Matching a desired effective electron mass within crystals of space group Cm that contain oxygen

Which of 13 crystals of space group Cm that contain oxygen has an effective electron mass of 0.17 mₑ, within 0.01 mₑ? To answer this, the effective electron mass is calculated candidate by candidate at the PBE+D3(BJ) level using CP2K 2026.2. Prior to these calculations, all structures were relaxed using PBEsol. The candidates are listed below together with their band gap, as obtained in earlier calculations.

| candidate | band gap (eV) |
|---|---|
| Mg2Al3GaO8 | 3.41 |
| ZnAl4CdO8 | 2.06 |
| MgZnO2 | 1.87 |
| MgZn2Cd2O5 | 0.52 |
| MgZnCd3O5 | 0.30 |
| AlInO3 | 2.06 |
| Al2GaInO6 | 2.84 |
| Al3GaO6 | 3.89 |
| MgZn4O5 | 1.13 |
| Ga3InO6 | 1.69 |
| MgZn3CdO5 | 0.79 |
| MgZn2CdO4 | 0.89 |
| In2SiGeO7 | 2.47 |

For crystals of space group Cm that contain oxygen, earlier data suggest that the effective electron mass is mostly larger where the band gap is larger, which is used to direct the search.

The search starts with MgZn2Cd2O5, yielding 0.13 mₑ.

As this falls short of the target, a crystal with a larger band gap is chosen next: MgZn4O5, with 1.13 eV, which gives 0.19 mₑ.

A linear estimate based on the two latest results gives a band gap of about 0.93 eV. The closest remaining crystal, MgZn2CdO4 (0.89 eV), yields 0.17 mₑ.

As this matches the target within the tolerance, the crystal sought has been found and the search terminates.